### Which of the crystals that contain sulfur has the wanted minimum direct gap

Our goal is a crystal with a minimum direct gap of 1.767 eV, allowing 0.080 eV either way. There are 9 crystals that contain sulfur to choose from, and each calculation, done with rMGGAC in VASP, covers one of them. The atomic positions and cell shapes were taken from a relaxation with r2SCAN.

The table below gives the mean atomic mass of each candidate, which is known beforehand.

| candidate | mean atomic mass (u) |
|---|---|
| Zn2TeS (R3m) | 72.60 |
| Y2S3 (P-3m1) | 54.80 |
| Cd2TeS (R3m) | 96.12 |
| AlAuS2 (R-3m) | 72.02 |
| In2S3 (P-3m1) | 65.16 |
| GaCuHg2S4 (I-4) | 82.84 |
| YAgS2 (P3m1) | 65.22 |
| InAuS2 (R-3m) | 93.98 |
| Be4S3O (P-43m) | 18.53 |

Earlier results for crystals that contain sulfur show that those with a higher mean atomic mass mostly have a smaller minimum direct gap. We use this to guide the choice.

We start with Zn2TeS, which gives 1.358 eV. This is too low, so a crystal with a lower mean atomic mass is chosen next: In2S3, with a mean atomic mass of 65.16 u. It gives 1.762 eV. That matches the target of 1.767 eV, so the search ends with this crystal.